Here the aim is to adjust the pressure until the volume per atom of Ni2SiGe (Heusler) comes within 0.040 Å³ of 12.191 Å³. Each run is a calculation with MACE-MPA-0 in MACE 0.3.16. Only the settings 0, 4, 8 and 12 GPa are available for the calculations.

A first calculation is made at 12 GPa. The result is 11.379 Å³.
Our result is too low, and we use what is known to decide the next step. As pressure lowers the volume per atom, the appropriate setting is 8 GPa. With it we obtain 11.612 Å³.
The last two runs define a straight line, which crosses the target at approximately -1.9 GPa. At the nearest available setting, 0 GPa, we obtain 12.204 Å³.
The value agrees with the target of 12.191 Å³ within the tolerance, which concludes the search after three runs.

To close this part, the runs are shown once more in a single table, in the order in which they were done.

```
pressure (GPa),volume per atom (Å³)
12,11.379
8,11.612
0,12.204
```